Using PBE+D3(BJ) in VASP 6.6.1, we search for the pressure at which the lattice parameter c of TaGaAs2Br2 (Pm) comes to 6.50 Å, allowing a deviation of 0.01 Å. The setting must come from the list 0, 0.5, 1 and 1.5 GPa, as these are the only values at which a run is possible.

We begin at 0 GPa and obtain 6.56 Å.

So far the value is too high. Given that pressure usually shortens the lattice parameters, the search turns to 1 GPa, where the calculation yields 6.50 Å.

The value falls within the tolerance, which concludes the search.